The search covers 11 crystals of space group P1. The goal is a volume per atom of 15.5 Å³ within 0.7 Å³, calculated for each candidate in turn with PBEsol in VASP.

The table below lists the mean atomic mass of every candidate, which is already known.

| candidate | mean atomic mass (u) |
|---|---|
| GeSnH6 | 25 |
| K2GaCl6 | 40 |
| Ag3Sn2Pb5Bi2Te12 | 148 |
| Sr8ZrTi7O24 | 38 |
| LaF2 | 59 |
| Y2Hf3O9 | 61 |
| Ga3Au10Sn3 | 158 |
| Al7GaO12 | 23 |
| Ta4O | 148 |
| ScAlH6 | 10 |
| BaSrTi2O6 | 42 |

We pick candidates with a simple rule that holds for crystals of space group P1: a higher mean atomic mass usually comes with a larger volume per atom.

Ga3Au10Sn3 comes first, with a volume per atom of 19.1 Å³. To bring the value down, you take Ta4O, with a lower mean atomic mass (148 u), and obtain 15.6 Å³. That matches the target of 15.5 Å³, and the search ends after two runs.